Candidates: 11 crystals that contain tin. The effective electron mass of each is calculated in turn with rev-vdW-DF2 in Quantum ESPRESSO until one reaches 0.356 mₑ within 0.020 mₑ.

Known minimum direct gaps of the candidates, from earlier calculations, are as follows.

| candidate | minimum direct gap (eV) |
|---|---|
| SnBr4 (P2_1/c) | 2.21 |
| ZnSn3O4 (R3m) | 1.48 |
| SnPb3Br8 (P-6m2) | 2.57 |
| CaSnCl4 (P4/nmm) | 3.14 |
| Ge4SnTe2S3 (R3m) | 0.46 |
| NbSn2BiO6 (R3) | 2.54 |
| CdSn3O4 (Cm) | 0.98 |
| GeSnS2 (Pma2) | 0.72 |
| ZnSnO2 (Aem2) | 2.08 |
| PtSnSe2S2 (Cm) | 1.00 |
| GeSnS4 (P-3m1) | 0.98 |

Guide for crystals that contain tin: a larger minimum direct gap mostly means a larger effective electron mass, according to earlier results.

Candidate 1: SnPb3Br8. Result: 0.912 mₑ. The result is above the target, so the next candidate has a smaller minimum direct gap: GeSnS2, at 0.72 eV. It gives 0.321 mₑ. Since the value falls short of the target, CdSn3O4 is chosen next for its larger minimum direct gap of 0.98 eV. Result: 0.350 mₑ. This crystal meets the target of 0.356 mₑ within tolerance. The search ends after three runs.